Which of 11 crystals that contain platinum has an effective hole mass of 0.54 mₑ, within 0.02 mₑ? Candidates are calculated one by one with PBE in CP2K. Before these calculations, all structures had been relaxed with PBEsol. Below, the band gap of each candidate, taken from earlier calculations.

```
candidate            band gap (eV)
Ti4Pt4SnPb3 (P-43m)            0.8
HgPtO2 (P2_1/c)                0.4
Ca2TiPtO6 (C2/m)               1.2
Hf2NiPtSn2 (R3m)               0.6
Zr2NiPtSn2 (R3m)               0.8
Ti2Pt2SiGe (R3m)               1.0
Ti4Pt4Sn3Pb (P-43m)            0.8
Cs2Pt3Se2S2 (Fmm2)             1.4
PtSnS4 (Imma)                  0.8
Hf2NiPtGe2 (R3m)               0.8
Li2PtH4 (I4/mmm)               1.7
```

In earlier results on crystals that contain platinum, band gaps and effective hole masses mostly rise together: a larger band gap, a larger effective hole mass. That guides the choice.

The first candidate is Zr2NiPtSn2. Its effective hole mass comes out as 0.61 mₑ.

Above target, so Hf2NiPtSn2 is chosen for its smaller band gap of 0.6 eV. It yields 0.53 mₑ.

This is the crystal that was looked for.